Finding the biaxial strain in the (0001) plane that gives NiTe (NiAs type) a chosen minimum optical phonon frequency

For NiTe (NiAs type), the biaxial strain in the (0001) plane is sought at which the minimum optical phonon frequency comes to 119 cm⁻¹ (within 1 cm⁻¹). The runs use LDA in SIESTA 5.4.2. The accessible settings are limited to -1.5, -1, -0.5 and 0 %.

At 0 % the first run gives 104 cm⁻¹. Since the first run sat at one end of the range and came out too low, only the settings on the opposite side are left. -1 % is next and gives 114 cm⁻¹. Drawing a straight line through the last two results puts the target near -1.50 %. The run at -1.5 %, the nearest setting, gives 119 cm⁻¹. That is within the tolerance. The search stops here, after three runs.